Target: a band gap of 1.81 eV for PbSe (single layer), within 0.02 eV. Setting varied: share of Se replaced by S. Method: r2SCAN in GPAW. Values are available at 0, 25, 50, 75 and 100 %. Other settings have no entries.

The search begins at 75 %, with a result of 1.96 eV. This is above the target, and the direction is not yet known. The next run is at 25 % and gives 1.72 eV. A linear estimate from the last two runs gives about 44 %. We run at the nearest setting, 50 %, and get 1.82 eV. The result is within the tolerance, so no further run is needed.

All runs from this search are listed below in the order they were made.

| share replaced (%) | band gap (eV) |
|---|---|
| 75 | 1.96 |
| 25 | 1.72 |
| 50 | 1.82 |